Which of the 11 crystals of space group Pm that contain selenium has an effective hole mass of 0.33 mₑ, to within 0.02 mₑ? The effective hole mass is calculated for one candidate at a time with r2SCAN in the unnamed plane-wave code.

The candidates and their band gap, as found in earlier calculations, are as follows.

| candidate | band gap (eV) |
|---|---|
| Li2YSbTe3Se | 1.13 |
| KNaH2SeS | 3.20 |
| Cu2SeC2SN2 | 2.29 |
| BaCdSeO | 0.74 |
| BaZnSeO | 1.34 |
| Ba2ZnCdSe2O2 | 0.85 |
| Ba4ZnCd3Se4O4 | 0.98 |
| MnPb3Te2Se2 | 0.76 |
| Li2YSbTeSe3 | 1.26 |
| Fe2TeSe3 | 0.49 |
| KNaH2Se2 | 3.02 |

In earlier results for crystals of space group Pm that contain selenium, crystals whose band gap is larger mostly have an effective hole mass that is larger as well. This trend steers the search.

The first candidate is MnPb3Te2Se2, with a calculated effective hole mass of 0.23 mₑ.

Too low. The next choice is Li2YSbTeSe3, whose band gap of 1.26 eV is larger, and it yields 0.34 mₑ.

The value is close enough to 0.33 mₑ, so this is the crystal required.